**LaC2 (I4/mmm): which pressure gave the c-axis product of resistivity and mean free path we were after**

The question was at which pressure the c-axis product of resistivity and mean free path of LaC2 (I4/mmm) would reach 9.465 ×10⁻¹⁶ Ω m², within 0.070 ×10⁻¹⁶ Ω m², and we answered it with PBEsol calculations in VASP 6.6.1. Only the settings 0, 4, 8 and 12 GPa are admissible for the calculations.

At 0 GPa, the starting point, the calculation gave 9.729 ×10⁻¹⁶ Ω m². That first run, at the outermost setting, gave a value that was too high. Nothing lay past it, so we went the other way to 8 GPa, and the result was 9.344 ×10⁻¹⁶ Ω m².

We drew a straight line through the last two points, which hit the target near 5.5 GPa. We ran at 4 GPa, the closest setting we had, and got 9.679 ×10⁻¹⁶ Ω m². In the end no setting worked. The target of 9.465 ×10⁻¹⁶ Ω m² lay between the results for 4 GPa and 8 GPa, which were neighbours, but neither result fell within the tolerance. The closer one was 8 GPa, with 9.344 ×10⁻¹⁶ Ω m². A straight line between the two results reached the target at about 6.6 GPa.